For EuTa2O6 (P4/mmm) I look for the biaxial strain in the (001) plane at which the mean nearest-neighbour distance comes to 2.058 Å, within 0.001 Å, using PBE calculations in VASP 6.6.1. Runs are possible at -2.4, -1.6, -0.8 and 0 %, and at no other settings.

I begin at 0 %, which gives 2.061 Å.

I have a value that is too high. Because stretching a crystal usually moves its atoms apart, the next setting to try is -0.8 %, and it yields 2.056 Å. I end the search without a match. Settings -0.8 % and 0 % bracket 2.058 Å, yet both miss it by more than the tolerance. I report -0.8 %, the closer one, with 2.056 Å, and note that linear interpolation puts the target near -0.48 %.